Which biaxial strain in its plane gives Re2WMo2S10 (single layer) an ionisation energy of 4.700 eV, within 0.010 eV? This is determined with PBE in VASP. Runs are possible only at the following settings: 0, +1.2, +2.4 and +3.6 %.

Starting at +1.2 % gives 4.785 eV. This is too high, and one run does not show which way to go. A second run at +2.4 % gives 4.878 eV. The last two runs, joined by a straight line, put the target at about +0.1 %. The run at 0 %, nearest available, gives 4.696 eV. That is close enough to the target, so the search stops here.